The question here is which of 9 crystals of three elements has a minimum direct gap of 8.238 eV, within 0.100 eV. The minimum direct gap is calculated one candidate at a time with GLLB-SC in GPAW. Before these calculations, the crystal structures were relaxed with PBE, which is another method. The mean atomic mass of each candidate is already known and is listed in the table below.

```
candidate,structure,mean atomic mass (u)
WMoO6,P4mm,47.0
Li3PS4,I-42m,22.5
ZrSiO4,I4_1/amd,30.6
Cd5Te3Se2,Cm,110.3
Ga3AlN4,P3m1,36.5
Bi2TeS2,I4_1md,121.9
Al4Sb3As,Amm2,68.5
Zn5PbSe6,P3m1,84.0
CsSnBr3,cubic perovskite,98.3
```

Among crystals of three elements, the minimum direct gap has mostly been found to decrease as the mean atomic mass becomes higher in earlier results, so this helped decide which candidate to try next. The first calculation is for Al4Sb3As and gives 1.171 eV. This is too low, so the next candidate has a lower mean atomic mass: ZrSiO4, with 30.6 u. It gives 8.289 eV. This result is close enough to the target of 8.238 eV, so the search ends with this crystal after two runs.